We ask at which biaxial strain in the (001) plane the effective hole mass of SnSiO4 (P2_1/c) reaches 1.421 mₑ, within 0.005 mₑ, and answer with r2SCAN calculations in VASP 6.6.1. Runs are available at -2.4, -1.2, 0, +1.2 and +2.4 % and at no other setting.

A first calculation at +2.4 % gives 1.508 mₑ. With the first run at an end setting already too high, the search continues in the one direction left open. It tries +1.2 % and obtains 1.472 mₑ. Drawing a straight line through the last two results places the target near -0.5 %. We take 0 %, the nearest setting we can use, and obtain 1.443 mₑ. A straight line through the two latest points meets the target near -0.9 %. At -1.2 %, the closest available setting, we obtain 1.423 mₑ. The result lies within the tolerance, which ends the search after four runs.